Matching a wanted substitution energy within germanium-doped crystals

Among 12 germanium-doped crystals, we look for a substitution energy of 0.9 eV within 0.1 eV, calculating one candidate after another with PET-OMat-S in UPET 0.3.1.

The table lists the change in volume per atom for each candidate, taken from earlier calculations.

```
candidate    crystal structure                      defect  change in volume (%)
In2SbAs                    R3m  Ge-doped, cell of 28 atoms                −1.418
Zn3GaInO6                  R3m  Ge-doped, cell of 44 atoms                −1.292
SrZn2P2                  P-3m1  Ge-doped, cell of 30 atoms                 0.947
Al7Sb3As2P2                R3m  Ge-doped, cell of 42 atoms                 0.363
BeS                zinc blende  Ge-doped, cell of 54 atoms                 0.961
Nb4AsP3                     Cc  Ge-doped, cell of 32 atoms                 0.724
AlPt                     P2_13  Ge-doped, cell of 32 atoms                 0.531
Al2In4SbAs5                 Cm  Ge-doped, cell of 24 atoms                 1.216
ScAlCl6                    R-3  Ge-doped, cell of 32 atoms                 2.858
PbSe                 rock salt  Ge-doped, cell of 32 atoms                −0.465
ThAl2              cubic Laves  Ge-doped, cell of 24 atoms                −0.305
Al3Ga5N8                  P3m1  Ge-doped, cell of 48 atoms                −0.125
```

Earlier results for germanium-doped crystals show that those with a larger change in volume per atom mostly have a higher substitution energy. This guides the choice of candidates.

We begin with Ge-doped In2SbAs, which gives 0.7 eV. The value is short of the target, so we pick Ge-doped Zn3GaInO6, whose change in volume per atom is larger at −1.292 %. The calculation gives 1.0 eV. This crystal falls within the tolerance and is therefore the match. The search took two runs.